This entry determines, by PET-OMAD-S calculations in UPET, the pressure at which Si6GeC5 (Cm) attains a lattice parameter c of 5.599 Å within 0.005 Å. I can only run calculations at the following settings: 0, 4, 8 and 12 GPa.

The first run, at 0 GPa, gives 5.635 Å.

With the value too high at this point, I use the fact that pressure usually shortens the lattice parameters. Accordingly I run 8 GPa next, which gives 5.559 Å.

Drawing a straight line through the two latest results, I expect the target at roughly 3.8 GPa. The nearest setting I can use is 4 GPa. It gives 5.596 Å.

With this value inside the tolerance, the search is complete after three runs.